The question is at which biaxial strain in its plane the film height of Sn2TeSe (single layer) reaches 3.208 Å, within 0.006 Å, and PET-OMAD-S calculations in UPET 0.3.1 are used to find it. Runs are only possible at 0, +1, +2 and +3 %, so the answer has to come from one of those settings.

The first run, at 0 %, gives 3.256 Å.

The first run used the setting at the very end of the range, and its result was too high, so the search continued with the settings on the only side left, beginning with +1 %. It gave 3.221 Å.

Continuing in the same direction to +2 %, since the previous step did not go far enough, gives 3.193 Å.

The target of 3.208 Å lies between the results for +1 % and +2 %, which are neighbouring settings, but neither result is within the tolerance. The closest is +1 % at 3.221 Å, and a straight line between the two results would reach the target at about +1.5 %.